Which of 9 molybdenum-doped crystals that contain ruthenium reaches a change in volume per atom of 0.66 %, within 0.04 %, is settled by calculation. With MACE-MPA-0 in MACE, the candidates are treated one at a time. The table below lists the distance to the site's neighbours of each candidate, as known from earlier calculations.

| candidate | crystal structure | defect | mean distance to neighbours (Å) |
|---|---|---|---|
| Ti4NbRu5 | P4/m | Mo-doped, cell of 30 atoms | 2.702 |
| CoRu2Sn | Heusler | Mo-doped, cell of 32 atoms | 2.656 |
| AlRu | CsCl type | Mo-doped, cell of 32 atoms | 2.596 |
| Nb3Ru | P4/mmm | Mo-doped, cell of 32 atoms | 2.773 |
| Ru3Re | P6_3/mmc | Mo-doped, cell of 24 atoms | 2.728 |
| IrRu | Cm | Mo-doped, cell of 30 atoms | 2.727 |
| TaAlRu2 | P4/mmm | Mo-doped, cell of 32 atoms | 2.693 |
| VFeRu2 | Heusler | Mo-doped, cell of 32 atoms | 2.642 |
| TaRu3 | Cu3Au type | Mo-doped, cell of 32 atoms | 2.731 |

Among molybdenum-doped crystals that contain ruthenium, a larger distance to the site's neighbours has mostly gone together with a smaller change in volume per atom in earlier results, and the search makes use of this.

Starting with Mo-doped Nb3Ru, we find a change in volume per atom of −0.41 %. Since the value is too low, the next candidate is Mo-doped VFeRu2, with a smaller distance to the site's neighbours of 2.642 Å. Its result is 0.66 %. The result meets the target of 0.66 % within the tolerance, and this crystal is the one sought.